The search concerned 12 crystals of four elements. A mean nearest-neighbour distance of 2.0569 Å, with a tolerance of 0.0400 Å, was to be found, and the candidates were calculated one at a time at the vdW-DF-C09 level with SIESTA.

Known values of the mean atomic mass for the candidates are listed as follows.

```
candidate,structure,mean atomic mass (u)
Sr2PtS2O2,Imm2,67
MgGe2SnO7,C2,36
Ca2TiSnO6,P4/mmm,34
Ge2Sn2Pb3C3,P3m1,104
GeBiSbTe4,I-4m2,131
Lu2GaInO6,P-3m1,63
Ga2In2TeSe3,Fmm2,92
Ba2SrHf3O9,Cmmm,69
Ba2ZrNbO6,P4/mmm,55
LiAlAs2O7,C2,27
CdGeTeSe,P-6m2,98
La2SnPbO6,P4/mmm,70
```

Since, for crystals of four elements, a higher mean atomic mass has mostly been accompanied by a larger mean nearest-neighbour distance in earlier results, candidates are chosen with this in view. A first calculation for CdGeTeSe gave 2.7313 Å. The value exceeds the target. Accordingly, MgGe2SnO7, whose mean atomic mass is lower at 36 u, was calculated next and yielded 1.8361 Å. A linear estimate from the last two results placed the target at a mean atomic mass of about 51 u. The nearest candidate left was Ba2ZrNbO6 (55 u), which gave 2.2271 Å. The search was ended without a match. From the results obtained so far and the rule by which the search was guided, the mean atomic mass of the wanted crystal is expected to lie between 36 u and 55 u, but none of the untried candidates falls in that interval. The closest result was obtained for Ba2ZrNbO6, with 2.2271 Å.